For Ge2Sn (P3m1), the biaxial strain in the (0001) plane is varied until the volume per atom comes within 0.050 Å³ of 26.821 Å³, with each setting calculated in tblite 0.8.0 at the GFN1-xTB level. Runs are possible at the following settings only: -2.25, -1.5, -0.75 and 0 %.

The initial setting is -2.25 %, for which the calculation gives 26.246 Å³.

The next setting is -0.75 %, since the value so far is too low and stretching a crystal usually gives it more volume. The run with -0.75 % returns 26.674 Å³.

A straight line through the last two runs reaches the target at about -0.23 %. The nearest available setting, 0 %, is used next and gives 26.921 Å³.

The target of 26.821 Å³ is bracketed by the results for -0.75 % and 0 %, two adjacent settings, and no further setting can be tried. Since neither result is within the tolerance, the search is ended without a match. The closest result, 26.921 Å³, belongs to 0 %. Interpolating linearly gives about -0.30 % for the target.